Adjusting the minimum direct gap of Mg3BN3 (P4/mmm) by thickness of a film with (110) faces

We want to find the thickness of a film with (110) faces at which the minimum direct gap of Mg3BN3 (P4/mmm) comes to 0.88 eV, to within 0.03 eV, and use PBEsol calculations in Quantum ESPRESSO 7.5 for this purpose. Runs exist for 4.4, 6.5, 8.7 and 10.9 Å and for no other settings, so the question has to be answered on this grid.

We start at 10.9 Å and obtain 0.76 eV.

Since the first run, made at the end of the range, gave a value that was too low, every setting that could raise it lies on the same side. We take 6.5 Å next and find 1.08 eV.

With the target between the values at 6.5 Å and 10.9 Å, the next setting is 8.7 Å, between the two, and the result is 0.90 eV.

The result therefore meets the target of 0.88 eV within the tolerance, and we end the search.